Target: a maximum gap near the Fermi level of 0.813 eV, within 0.080 eV, from a pool of 10 antimony-doped crystals. Each run covers one candidate, using PBE in VASP. Known values of the distance to the site's neighbours, taken from earlier calculations, are given for all candidates in the table.

```
candidate  crystal structure                                                             defect  mean distance to neighbours (Å)
AlGa3P4                P-4m2                                         Sb-doped, cell of 32 atoms                             2.58
CaSnF6                   R-3                                         Sb-doped, cell of 32 atoms                             2.05
HfSiO4              I4_1/amd                                         Sb-doped, cell of 36 atoms                             2.26
SiPbB2O6                 R-3                                         Sb-doped, cell of 40 atoms                             2.58
GeSn2Te2S               P3m1                                         Sb-doped, cell of 24 atoms                             3.03
Ge2SiN4               P2_1/m                                         Sb-doped, cell of 28 atoms                             2.06
MgAlGaO4                Imma                                         Sb-doped, cell of 28 atoms                             2.21
SnSiO4                C222_1                                         Sb-doped, cell of 24 atoms                             2.00
MgZnO2                P4/mmm  Sb-doped, +3% biaxial strain in the (001) plane, cell of 32 atoms                             2.29
Al3InAs3P                R3m                                         Sb-doped, cell of 48 atoms                             2.64
```

The choice is guided by earlier results for antimony-doped crystals: where the distance to the site's neighbours is larger, the maximum gap near the Fermi level is mostly smaller.

A first run on Sb-doped SiPbB2O6 yields 2.868 eV. Too high. Moving to a larger distance to the site's neighbours, we try Sb-doped GeSn2Te2S (3.03 Å) and get 0.368 eV. The value lies below the target. Next is Sb-doped Al3InAs3P, whose distance to the site's neighbours of 2.64 Å is smaller, and it gives 0.885 eV. This crystal is the one sought, so the search ends after three runs.